Point defects in crystals that contain oxygen: selection by substitution energy

Which of 9 point defects in crystals that contain oxygen has a substitution energy of 3.3 eV, within 0.2 eV? To answer this, the substitution energy is calculated for one candidate at a time with MACE-MPA-0 in MACE.

For each candidate, the change in volume per atom is known from earlier calculations and is given here.

| candidate | crystal structure | defect | change in volume (%) |
|---|---|---|---|
| In2CdO4 | spinel | Ga-doped, cell of 28 atoms | -2.2 |
| Li16Nb2N8O | R-3 | C-doped, cell of 27 atoms | 1.6 |
| InCuO2 | R-3m | P-doped, cell of 28 atoms | 3.8 |
| BaSr2Ti3O9 | P-3m1 | Cl-doped, cell of 30 atoms | 4.1 |
| LaAl2BiO6 | R32 | Zr-doped, cell of 40 atoms | -1.1 |
| LaLuO3 | P3m1 | Hf-doped, cell of 30 atoms | -0.8 |
| Zn2Al3InO8 | Cm | Au-doped, cell of 28 atoms | 2.0 |
| MgAl2O4 | Imma | Si-doped, cell of 28 atoms | -0.1 |
| Si3GeO8 | R-3 | Sb-doped, cell of 24 atoms | 7.6 |

Earlier results for point defects in crystals that contain oxygen show that those with a larger change in volume per atom mostly have a higher substitution energy, and this guides the choice.

The search starts with Ga-doped In2CdO4, whose substitution energy is found to be -0.7 eV. Because the last result is too low, Au-doped Zn2Al3InO8 is chosen next for its larger change in volume per atom, 2.0 %. It yields 4.6 eV. A straight line through the last two results places the target at a change in volume per atom of about 1.0 %. Of the remaining candidates, C-doped Li16Nb2N8O comes closest (1.6 %), and it gives 3.3 eV. In total three runs were needed to find the crystal that was looked for.